Crystals of space group R3m and their minimum direct gaps: finding a match

So here's the problem: of 9 crystals of space group R3m, which one has a minimum direct gap of 0.8 eV, to within 0.2 eV? We'll compute the minimum direct gap one candidate at a time, with optB86b-vdW in VASP.

Each candidate's mean nearest-neighbour distance is already known from earlier calculations, and the table shows them.

| candidate | mean nearest-neighbour distance (Å) |
|---|---|
| BN | 1.45 |
| InTe | 2.83 |
| NaCNO | 1.51 |
| Si3Ge | 2.37 |
| AlInP2 | 2.42 |
| K4CdAsP | 2.95 |
| InSe | 2.67 |
| SiGe3 | 2.43 |
| InS | 2.54 |

We can lean on what is known for crystals of space group R3m. There, those with a larger mean nearest-neighbour distance have mostly shown a smaller minimum direct gap, and this guides the choice. Let's begin with NaCNO. Its minimum direct gap is 4.6 eV. The result is above the target, so we pick a crystal with a larger mean nearest-neighbour distance, namely InSe at 2.67 Å, and get 0.2 eV. The linear estimate says a mean nearest-neighbour distance of about 2.51 Å. The best match left is InS, with 2.54 Å, and it comes out at 0.7 eV. This result falls within the tolerance, which makes this crystal the one being looked for.